To find the biaxial strain in the (0001) plane at which CoNiSi4 (R-3m) had a strain normal to the plane of −0.89 %, within 0.20 %, a series of PET-OMat-S calculations was run in UPET. Only the settings -2, -1, +1 and +2 % were available for the runs.

The first run, at +2 %, gave −1.63 %. Because a crystal that is stretched in a plane usually gets thinner across it, and the value obtained so far was too low, the appropriate next setting was −1 %. It gave 1.06 %. A straight line through the last two runs reached the target at about +1.2 %. The nearest available setting was +1 %, which gave −0.89 %. The result lay within the tolerance of the target, so the search for −0.89 % was complete after three runs.

The runs were recorded as follows, listed in the order of execution.

| strain (%) | normal strain (%) |
|---|---|
| 2 | −1.63 |
| −1 | 1.06 |
| 1 | −0.89 |